Calculations with r2SCAN in VASP are used to find the share of Ge replaced by Si at which the lattice parameter a of Ge2N2O (Cmc2_1) comes to 9.0007 Å, within 0.0200 Å. The choice is limited to 0, 25, 50, 75 and 100 %, since these are the only settings at which runs can be made.

The first run, at 50 %, gives 9.1266 Å. The value is too high, but one run alone does not show the direction. A run at 0 % follows and gives 9.3404 Å. A linear estimate from the last two results places the target near 79 %, so the next run is at 75 %, the closest setting. It gives 9.0005 Å. This meets the target of 9.0007 Å within the tolerance, and no further runs are needed.

For reference, all of these runs are collected in the following table in the order they were carried out.

| share replaced (%) | a (Å) |
|---|---|
| 50 | 9.1266 |
| 0 | 9.3404 |
| 75 | 9.0005 |